We now ask at which strain along [1-100] under uniaxial stress the volume per atom of MgZn2CdO4 (P3m1) reaches 13.409 Å³, to within 0.008 Å³, and we answer this with calculations using CHGNet 0.3.0 in the chgnet package. The calculations, however, can be carried out only at -3, -2, -1 and 0 %, so any answer has to come from among these settings.

We begin at 0 %, where the calculation yields 13.511 Å³. We know that stretching a crystal usually gives it more volume. With the current value too high, this points us toward -1 %, and the run there gives 13.469 Å³.

A linear estimate from the last two runs places the target near -2.4 %. The nearest setting we can use is -2 %, and there the calculation gives 13.430 Å³. A straight line through the last two runs reaches the target at about -2.5 %. The nearest available setting is -3 %, which gives 13.390 Å³. No available setting meets the target of 13.409 Å³. It lies between the results for -3 % and -2 %, which are neighbours, but both miss the tolerance. Of these, -3 % comes closest with 13.390 Å³, and linear interpolation places the target at about -2.5 %.